We look for the crystal among 12 crystals of the CsCl type whose Young's modulus is 43.5 GPa, within 7.0 GPa, and calculate the Young's modulus of one candidate at a time with PET-MAD-S 1.6 in UPET 0.3.1. Previous calculations fix the volume per atom of every candidate. The table below gathers these results.

| candidate | volume per atom (Å³) |
|---|---|
| HfRu | 16.99 |
| TiZn | 15.32 |
| CsI | 48.67 |
| CsBr | 40.43 |
| LaTe | 30.75 |
| MgRh | 14.71 |
| ThAs | 24.08 |
| GaRu | 13.48 |
| YAl | 23.43 |
| TlCl | 28.30 |
| KBr | 31.64 |
| MgAu | 17.62 |

The choice follows a trend from earlier results for crystals of the CsCl type: those with a larger volume per atom mostly have a lower Young's modulus.

1. We begin with HfRu and obtain 217.0 GPa.
2. Since the value is too high, the search moves to CsBr, whose volume per atom is larger at 40.43 Å³. Its result is 23.8 GPa.
3. Since the value is too low, the search moves to KBr, whose volume per atom is smaller at 31.64 Å³. Its result is 17.6 GPa.
4. The calculation for KBr departs from the target instead of approaching it. Other factors besides the volume per atom clearly play a part, and the search proceeds. To raise the result, the next candidate is TlCl, whose volume per atom of 28.30 Å³ is smaller. It gives 28.4 GPa.
5. From the last two results, a linear estimate places the target at a volume per atom of about 23.63 Å³. We choose YAl, whose volume per atom of 23.43 Å³ is nearest, and obtain 95.8 GPa.
6. A linear estimate calls for a volume per atom of about 27.21 Å³. The nearest candidate still untried is ThAs, at 24.08 Å³, and its result is 41.0 GPa.

With this result, the search has found the crystal it looks for.